At what biaxial strain in the (001) plane does the in-plane stress of ScGaInN3 (Imm2) reach −2.18 GPa, within 0.40 GPa? Calculations with PBEsol in Quantum ESPRESSO answer this. The available settings are -2.4, -1.2, +1.2 and +2.4 %. No others can be computed.

At +1.2 %, the result is 1.80 GPa. The result is too high, and more stretching needs more tensile stress. So −2.4 % is the next setting. It yields −4.22 GPa. Assuming a straight line through the last two runs, the target falls at about −1.2 %. The nearest setting, −1.2 %, gives −1.97 GPa. So −1.2 % is the answer. It gives −1.97 GPa, within tolerance.